Calculations with PBEsol in VASP were run for AlIn3Sb2P2 (R3m) to find the strain along [11-20] under uniaxial stress giving a uniaxial stress of -0.6 GPa, within 0.1 GPa. Runs could be carried out only at -1, -0.5, +0.5 and +1 %.

The first run, at +1 %, gave 0.6 GPa. So far the value had been too high. It is established that more stretching needs more tensile stress, so -0.5 % was chosen for the next run, and it gave -0.3 GPa.

A linear estimate from the last two runs put the target at about -1.00 %, so we ran at -1 %, the closest setting available. It gave -0.6 GPa. The value fell within the tolerance around the target of -0.6 GPa, which ended the search.